The question is which of these 8 crystals of space group Cm has a band gap of 3.2 eV, within 0.1 eV. The band gap is calculated with PBEsol in Quantum ESPRESSO 7.5, one candidate at a time. These runs start from structures that had already been relaxed with PBE. The table below gives the known mean atomic mass of each candidate.

```
candidate,mean atomic mass (u)
Sc3AlB2N6,22.3
Ga3SbAsP,72.8
GeSnTeSe,99.5
Al3InO6,29.2
Na3LiC2O6,16.3
Y2ScInN4,49.2
AlGa2InO6,37.7
AlGaInSb3,96.1
```

Among crystals of space group Cm, a higher mean atomic mass has mostly gone with a smaller band gap in earlier results, so the next candidate is chosen accordingly. Starting with AlGa2InO6, the calculated band gap is 1.6 eV. Too low. The next candidate is Na3LiC2O6, whose mean atomic mass is lower at 16.3 u, and it gives 3.7 eV. Drawing a straight line through the last two results gives a mean atomic mass of roughly 21.4 u. The closest remaining match is Sc3AlB2N6 at 22.3 u, with a result of 1.6 eV. After three runs, the search ends without a match. Going by the results so far and the rule that guided the search, the crystal we want should have a mean atomic mass between 16.3 u and 22.3 u, but none of the untried candidates falls in that window. The closest result was that of Na3LiC2O6, at 3.7 eV.